Adjustment of strain along [010] under uniaxial stress to meet a density specification for TiAl2Cu (Imm2)

This memo reports a search for the strain along [010] under uniaxial stress at which TiAl2Cu (Imm2) has a density of 4.584 g/cm³, to within 0.005 g/cm³. All runs use PBEsol in VASP. Runs are available only at 0, +1.5, +3 and +4.5 %.

Starting at 0 % yields 4.690 g/cm³. At this stage the value is too high. Given that stretching a crystal usually lowers its density, +3 % is the setting to try. It returns 4.618 g/cm³.

From the last two points, a linear estimate places the target at about +4.4 %. The run at +4.5 %, the closest setting, returns 4.583 g/cm³. That is within tolerance of the target, so the search stops here.